I looked for the biaxial strain in the (10-10) plane at which Ge (P6_3/mmc) has a mean nearest-neighbour distance of 2.4654 Å, allowing 0.0009 Å either way, using r2SCAN in the unnamed code. Runs are possible only at the following settings: 0, +1.2, +2.4 and +3.6 %.

The calculation at 0 %, the first of the series, gave 2.4520 Å. It is known that stretching a crystal usually moves its atoms apart. As the value was too low, the next run used +1.2 %, and the result was 2.4594 Å.

On a straight line through the two latest runs, the target falls at about +2.2 %. The run at +2.4 %, the closest available, gave 2.4650 Å. As this is within the tolerance, no further runs were needed. The search took three runs in total.